## Finding the thickness of a film with (100) faces that gives InAg (C2/m) a chosen mean nearest-neighbour distance

At which thickness of a film with (100) faces does the mean nearest-neighbour distance of InAg (C2/m) reach 2.9671 Å, within 0.0020 Å? Calculations with PBE in VASP answer this. Only 7.2, 9.6, 12 and 14.4 Å are possible as settings for the runs.

The first setting is 7.2 Å, and it gives 2.9865 Å.

The result of the first run, taken at an end of the available settings, is too high. This leaves the settings on one side only. With 9.6 Å, the calculation gives 2.9771 Å.

The value moved toward the target without reaching it. The next run is further along, at 12 Å, and gives 2.9661 Å.

This is within the tolerance, and the search ends after three runs.